The target is a surface energy of 2.429 J/m² for ZrTiN (Cmmm), with a tolerance of 0.003 J/m², and the setting to be varied is the thickness of a film with (010) faces. The calculations are done with PBE in GPAW. The calculations are possible at the settings 3.8, 7.7, 11.5 and 15.4 Å and at no others.

At 3.8 Å, the first run gives a value of 2.315 J/m². With the first run at an extreme setting and its value too low, all remaining choices lay on one side. Of these, 7.7 Å was taken next. Its result was 2.405 J/m².

The direction of the last step was right, but its size was not sufficient. At 11.5 Å, further along, the calculation gives 2.428 J/m². With this result the target of 2.429 J/m² is met within the tolerance, and the search ends.